The task is to determine the strain along [1-100] under uniaxial stress at which the density of AlInAs2 (R3m) reaches 4.590 g/cm³, within 0.004 g/cm³. This is addressed by calculations with SevenNet-l3i5 in SevenNet. Only the following settings can be evaluated: -1.5, 0, +1.5 and +3 %.

A first calculation at +1.5 % yields 4.528 g/cm³. The value so far is too low. Since stretching a crystal usually lowers its density, the next run uses 0 %, which gives 4.557 g/cm³. The linear estimate based on the last two runs is approximately -1.7 %. The closest setting that can be used is -1.5 %, and it yields 4.587 g/cm³. This is within the tolerance of the target, and the search ends.